A lattice parameter a of 4.4958 Å, within 0.0020 Å, was sought for CaGa2 (P6_3/mmc) by varying the pressure. All runs were performed with PBE in GPAW 26.7.0. The settings available for the runs are limited to 0, 0.5, 1 and 2 GPa.

The first run, at 0.5 GPa, gave 4.5076 Å. Because pressure usually shortens the lattice parameters, a value that is too high indicates on which side the next setting should lie. Accordingly, 2 GPa was tried, with a result of 4.4744 Å. A linear estimate from the last two runs places the target near 1.03 GPa. The run was made at 1 GPa, the closest setting available, and gave 4.4961 Å. As this falls within the tolerance, no further settings were examined.